The aim of this part of the work was to locate the share of As replaced by Sb for which the volume per atom of AlInAsP (Pmm2) equals 26.9 Å³ within a tolerance of 0.1 Å³. The calculations were carried out with r2SCAN in the unnamed plane-wave code. Since runs are possible only at 0, 33.3, 66.7 and 100 %, the answer is restricted to these values.

Starting at 33.3 %, we obtain 25.1 Å³. The value is below the target, but a single point cannot reveal which way to move, so a further calculation at 0 % was performed. It gives 24.2 Å³. From a linear estimate through the previous two runs, the target should lie at about 100 %. The closest setting that can be used is 100 %, and it gives 27.0 Å³. This is close enough to the target of 26.9 Å³ to fall within the tolerance, which ended the search.

The runs described above are summarized in the following table in the sequence in which they were made.

| share replaced (%) | volume per atom (Å³) |
|---|---|
| 33.3 | 25.1 |
| 0 | 24.2 |
| 100 | 27.0 |